It is to be determined at which biaxial strain in the (0001) plane the volume per atom of Al2GaInO6 (P-3m1) is 10.63 Å³, with a tolerance of 0.02 Å³. MACE-MPA-0 calculations in MACE 0.3.16 are used for this. Calculations can be carried out only at the following settings: -0.8, 0, +0.8 and +1.6 %.

A first run was made at 0 %, giving 10.53 Å³. It is known that stretching a crystal usually gives it more volume. As the current value is too low, +1.6 % is chosen for the next run, and a value of 10.74 Å³ is obtained. According to a straight line through the last two points, the target lies at about +0.76 %. A run at the nearest setting, +0.8 %, yielded 10.64 Å³. As the target is reached within the tolerance, the search is stopped. Three runs were made in all.